Biaxial strain in the (001) plane and the volume per atom of NiAs2 (Pnnm)

In this example, runs with rev-vdW-DF2 in CP2K are made at different settings of biaxial strain in the (001) plane until the volume per atom of NiAs2 (Pnnm) lies within 0.020 Å³ of 17.174 Å³. Calculations are available only at the following settings: 0, +0.8, +1.6 and +2.4 %.

Starting at 0 %, the calculation gives 16.803 Å³. The current value is too low, and stretching a crystal usually gives it more volume. Accordingly, +0.8 % is chosen next. It gives 16.938 Å³.

From a linear estimate based on the last two runs, the target should be reached at roughly +2.20 %. The nearest available setting is +2.4 %, so the next run is made there. It gives 17.174 Å³. This agrees with the target of 17.174 Å³ to within the tolerance, which ends the search after three runs.